Calculations with r2SCAN in VASP 6.6.1 were used to find the pressure at which BaSn2AsP (P4mm) has a density of 5.06 g/cm³, within 0.03 g/cm³. Only 0, 1.5, 3 and 6 GPa are available as settings for these runs.

A first run was made at 0 GPa and gave 4.68 g/cm³. Because the result so far was too low and pressure raises the density, 1.5 GPa was chosen next. It gave 4.87 g/cm³. The last two runs, joined by a straight line, reach the target at about 3.0 GPa. The run at 3 GPa, the nearest available setting, gave 5.04 g/cm³. With this result the target of 5.06 g/cm³ is reached within the tolerance, and the search was ended after three runs.